The question is which of 11 crystals with the Heusler structure has a maximum zone-centre phonon frequency without LO shift of 292 cm⁻¹, within 10 cm⁻¹. I calculated the maximum zone-centre phonon frequency without LO shift for one candidate at a time, with MACE-MPA-0 in MACE. The mean atomic mass is already known for each candidate. Here it is:

```
candidate,mean atomic mass (u)
Sr2AuAs,112
CoRu2Sn,95
Ni2RuSi,62
LiGa2Pt,85
Be2CoNi,34
MnCo2Si,50
ZnCo2As,65
LiAl2Co,30
Li2MgPb,61
AlCu2W,84
Li2AgSb,61
```

Earlier results tell us something about crystals with the Heusler structure. When the mean atomic mass is higher, the maximum zone-centre phonon frequency without LO shift is mostly lower. I relied on that. The search began with ZnCo2As. That gives 208 cm⁻¹. Too low, so I picked MnCo2Si, whose mean atomic mass is lower at 50 u. Its result is 315 cm⁻¹. That is too high. So the next candidate has a higher mean atomic mass: Li2MgPb, at 61 u. It gives 283 cm⁻¹. That matches the target of 292 cm⁻¹. The search ends with this crystal, after three runs.